The task is to locate the share of Ga replaced by Al for which the band gap of GaN (zinc blende) equals 3.632 eV, with a tolerance of 0.100 eV. All runs use G0W0@PBE in VASP. Structural relaxation preceded the calculations and was carried out with PBEsol. Runs can be carried out at 0, 25, 50, 75 and 100 %, and at no other settings.

For the first run, at 0 %, the value obtained is 2.853 eV. Because the opening run at the extreme end of the range already produced a value below the target, the search could move in one direction only. At 25 % the result was 3.656 eV. This lies within the tolerance, and the search ends.